We wish to determine the biaxial strain in the (0001) plane for which GeSnSe4 (P-3m1) has a mean nearest-neighbour distance of 2.627 Å, allowing a tolerance of 0.002 Å. Each trial is a calculation with r2SCAN+D3(BJ), carried out in VASP 6.6.1. Calculations are available only at the following settings: -1, 0, +1 and +2 %.

The calculation at 0 %, our starting point, gives 2.638 Å. As the value found so far is too high and stretching a crystal usually moves its atoms apart, the search continues with −1 %. The result at this setting is 2.626 Å. The result is within the tolerance, so the target of 2.627 Å is met and no further runs are needed. By interpolation between the runs, a value of precisely 2.627 Å would be expected at about −0.92 %.